**Target band gap for MgCdSe2 (I-42d): a search over the thickness of a film with (110) faces**

To find the thickness of a film with (110) faces for which the band gap of MgCdSe2 (I-42d) is 2.057 eV (within 0.010 eV), I ran a series of PBEsol calculations in GPAW 26.7.0. Only 4.2, 6.4, 8.5 and 10.6 Å can be used as settings.

At 8.5 Å, the first calculation yields 2.026 eV. The value is too low. Since one run alone does not indicate the direction, I tried 10.6 Å next and obtained 1.920 eV. The last step went in the wrong direction, so I moved to the other side, to 6.4 Å. It gives 2.057 eV. The value is within the tolerance, so the search was complete after three runs.